Using PBE+SOC in SIESTA 5.4.2, I vary the strain along the line at right angles to a shortest lattice vector under uniaxial stress until the electron affinity of InS (single layer) is 4.18 eV to within 0.01 eV. The crystal structures had been relaxed with PBEsol before these calculations. Runs are possible at -1.5, -0.75, 0, +0.75 and +1.5 % and at no other setting.

Run 1 at 0 %: 4.10 eV.

Below target. One run is not enough to choose a direction, so next is -1.5 %, giving 4.05 eV.

Further from the target than before. On the other side, +1.5 % gives 4.17 eV.

This is within tolerance, so the search ends after three runs.